We searched for the share of Hf replaced by Zr at which the band gap of HfO2 (P2_1/c) equals 3.86 eV to within 0.02 eV. All runs used PBE as implemented in VASP 6.6.1. Only the settings 0, 25, 50 and 75 % can be computed.

At 75 %, the first calculation gave 3.68 eV. At the end of the range, the first run fell short of the target. This leaves only settings on one side as candidates. We therefore turn to 25 %. It gives 3.86 eV. This meets the tolerance. In total, the search required two runs.